# Finding a crystal with a chosen band gap among crystals of four elements

Calculations with PW91 in SIESTA are made for one candidate after another, to find which of 9 crystals of four elements has a band gap of 0.8 eV within 0.1 eV.

The mean nearest-neighbour distance of every candidate is known from previous calculations and is tabulated as follows.

```
candidate    structure  mean nearest-neighbour distance (Å)
ScAlIn2O6           R3                                2.009
ScAlSb2O6         C2/m                                1.984
LiHf2GaO6         Pmm2                                2.010
ZrTiSi2O8        P-4m2                                1.682
Ga4NiCu4Au        P4mm                                2.595
Li2In3Sn2Pb       Pmmm                                3.251
YScAl2N4            Pm                                1.973
TiCd2SiO6        Fm-3m                                1.982
ScAlBi2O6       P4/mmm                                2.085
```

The choice is guided by earlier results for crystals of four elements: in these, a larger mean nearest-neighbour distance mostly accompanies a smaller band gap.

1. First, ScAlIn2O6 is calculated, giving 2.3 eV.
2. The result exceeds the target, so the search turns to a larger mean nearest-neighbour distance. With Ga4NiCu4Au, whose mean nearest-neighbour distance is 2.595 Å, the value is 0.0 eV.
3. The value lies below the target. The next candidate has a smaller mean nearest-neighbour distance: ScAlBi2O6, at 2.085 Å, which gives 0.8 eV.

This lies within the tolerance of the target, and the crystal is the one looked for. The search ends after three runs.